### Finding the strain along [11-20] under uniaxial stress that gives Mo2SeS3 (P3m1) the volume per atom we want

This example shows how to search for the strain along [11-20] under uniaxial stress that brings the volume per atom of Mo2SeS3 (P3m1) to 17.76 Å³, within 0.01 Å³. Each run is a PBE+D3(BJ) calculation in GPAW 26.7.0. You cannot pick any setting you like, though. A run can be carried out at -0.5, 0, +0.5 and +1 % only.

Starting at 0 %, we obtain 17.82 Å³. With the value currently too high, we can use the fact that stretching a crystal usually gives it more volume. This points us to −0.5 %, which gives 17.76 Å³. This is within the tolerance, so the search ends here.